A search over the biaxial strain in the (001) plane for a chosen density of HfSeS (Pm)

This search aims to find the biaxial strain in the (001) plane at which HfSeS (Pm) attains a density of 7.234 g/cm³, to within 0.009 g/cm³, using MACE-MPA-0+D3(BJ) calculations in MACE. Because the runs could be performed only at -1.5, -1, -0.5 and 0 %, the search for the wanted value is restricted to these settings.

The first run, at -0.5 %, gives 7.124 g/cm³. The value so far was too low. Because stretching a crystal usually lowers its density, the next run used -1 %, which gave 7.180 g/cm³. Drawing a straight line through the last two results places the target near -1.48 %. The run at -1.5 %, the nearest possible setting, gives 7.238 g/cm³. That is close enough to the target of 7.234 g/cm³, and the search is complete after three runs.